**The minimum direct gap of Ga3InSe2S2 (P3m1) as a function of pressure: locating a target value**

At what pressure does the minimum direct gap of Ga3InSe2S2 (P3m1) reach 1.83 eV, to within 0.01 eV? We answer this with HSE06@PBE calculations in GPAW 26.7.0. We take the structures as relaxed with PBE+D3(BJ), a separate method from the one behind the tabulated values. Calculations are available only at 0, 1.5, 3 and 4.5 GPa, so the answer has to be one of these settings.

The first run, at 0 GPa, gives 1.69 eV. The first run used a setting at the end of the available range, and its result was too low. Only settings on one side therefore remain, and the next to try is 3 GPa, which gives 1.83 eV. This lies within the tolerance, so 1.83 eV counts as reached after two runs in total.